A screen of crystals that contain indium for a chosen band gap

This search looks among 11 crystals that contain indium for one whose band gap equals 1.001 eV, within 0.100 eV. Candidates are calculated one after the other with LAK in VASP. Before these calculations, the structures had been relaxed with a different method, r2SCAN.

Each candidate's mean atomic mass is already known. The table below lists these values.

| candidate | mean atomic mass (u) |
|---|---|
| GaInSb2 (P4/mmm) | 107 |
| AlGaIn2P4 (R3m) | 56 |
| ZnGaInTe4 (I-4) | 109 |
| Al3InN4 (Cm) | 31 |
| TaInO4 (P2/c) | 60 |
| Ga4InN5 (R-3m) | 46 |
| GaInCu2O4 (C2/m) | 47 |
| In3Cu (P6_3/mmc) | 102 |
| AlIn3As4 (Amm2) | 84 |
| In5AgTe3 (P-62m) | 118 |
| In3Ag12Au (Pmmm) | 115 |

Earlier results for crystals that contain indium show that those with a higher mean atomic mass mostly have a smaller band gap. The next candidate is chosen with this in mind.

The first candidate is In3Ag12Au, with a calculated band gap of 0.000 eV.

The result is below the target. The search therefore moves to a crystal with a lower mean atomic mass, AlIn3As4 (84 u), which gives 1.005 eV.

This value matches 1.001 eV within the tolerance, so this crystal is the one that was looked for.